**Search over pressure for a chosen density in SiC (zinc blende)**

The density of SiC (zinc blende) is to be brought to 3.25 g/cm³ (tolerance 0.01 g/cm³) by varying the pressure. Each run uses PET-OMat-S+D3(BJ) in UPET 0.3.1. Only the following settings are open for runs: 0, 5, 10 and 15 GPa.

Run 1, at 10 GPa, gives 3.38 g/cm³.

With the value too high, 0 GPa is taken next, since pressure raises the density. Obtained: 3.25 g/cm³.

The target was 3.25 g/cm³, and this result is within tolerance. Done.